Which of 15 crystals that contain chlorine has an effective electron mass of 0.29 mₑ, within 0.01 mₑ? The candidates are calculated one by one with LDA (VWN) in FLEUR. The crystal structures used here had previously been relaxed with PBEsol.

The following table lists the band gap of the candidates, taken from earlier calculations.

\begin{tabular}{lr}
\hline
candidate & band gap (eV) \\
\hline
Cu2ICl (P3m1) & 0.39 \\
CsRbSnCl6 (F-43m) & 2.36 \\
Cs2Ca2BrCl5 (Cmmm) & 4.81 \\
CsPbCl3 (cubic perovskite) & 1.78 \\
Ca2NCl (R-3m) & 2.19 \\
Rb2Ca2BrCl5 (Cmmm) & 4.36 \\
In2AuCl3 (P-3m1) & 0.94 \\
CdSnPbCl6 (P312) & 1.59 \\
SrClF (P4/nmm) & 5.59 \\
CdSn2Cl6 (P-31m) & 1.40 \\
Cs2LiGaCl6 (Fm-3m) & 2.37 \\
K2Ca2BrCl5 (Cmmm) & 4.16 \\
Ag2ICl (P3m1) & 0.66 \\
CdPb2Cl6 (P-31m) & 2.06 \\
Li5BrCl4 (I4/mmm) & 5.56 \\
\hline
\end{tabular}

Earlier results for crystals that contain chlorine show that those with a larger band gap mostly have a larger effective electron mass. This guides the choice of candidates.

1. For Cu2ICl, the first candidate, the calculated effective electron mass is 0.17 mₑ.
2. This is too low, so a crystal with a larger band gap is taken next: Ca2NCl, whose band gap is 2.19 eV. It gives 0.57 mₑ.
3. A straight line through the last two results puts the target at a band gap of about 0.93 eV. Of those left, In2AuCl3 comes nearest (0.94 eV), and it gives 0.29 mₑ.

This crystal is the one looked for, and no further candidates need to be examined.